## Co4NiPtRu2 (P2/m): finding the right biaxial strain in the (010) plane for a target net spin moment per atom

Here's the question. At what biaxial strain in the (010) plane does the net spin moment per atom of Co4NiPtRu2 (P2/m) reach 0.91 μB, within 0.01 μB? We answer it with PBE calculations in GPAW. We can't pick any setting we like. We can run at -3, -1.5, 0, +1.5 and +3 %, and only there.

First run: 0 %. Result: 0.97 μB. That's too high. One run doesn't tell us which way to go. So we try +1.5 % next. It gives 1.03 μB. Draw a straight line through the last two runs. It hits the target at about -1.5 %. The nearest setting we can use is -1.5 %. There we get 0.91 μB. Close enough to 0.91 μB. We can stop.